At which biaxial strain in the (0001) plane does the mean nearest-neighbour distance of ZnCd4Se2S3 (R3m) reach 2.520 Å, within 0.001 Å? Calculations with PBEsol in VASP 6.6.1 are used to answer this question. Within this study, a crystal can be computed at 0, +0.8, +1.6 and +2.4 % only.

At 0 %, the starting point, the calculation returns 2.510 Å. It is well established that stretching a crystal usually moves its atoms apart. As the current result was too low, the setting +0.8 % was the sensible next choice, and it returned 2.515 Å. On a linear estimate from the last two runs, the target lies near +1.60 %. The nearest setting on offer is +1.6 %, with a result of 2.520 Å. This meets the target within the tolerance, and three runs were needed in all.